**Which biaxial strain in the (110) plane gives TiN (rock salt) the mean nearest-neighbour distance we want**

What biaxial strain in the (110) plane puts the mean nearest-neighbour distance of TiN (rock salt) at 2.0934 Å? Within 0.0002 Å is good enough. We try settings one by one with GFN1-xTB in tblite. We can't pick any setting we like. We can run at -0.5, 0, +0.5 and +1 %, and only there.

Let's begin at +0.5 %. We get 2.0941 Å.

The last value was too high. We know stretching a crystal usually moves its atoms apart. That tells us the side to search. -0.5 % is next, and it gives 2.0830 Å.

Now we've bracketed it. The answer is somewhere between -0.5 % and +0.5 %. Next run: 0 %. Result: 2.0935 Å.

That is inside the tolerance. We end the search after three runs.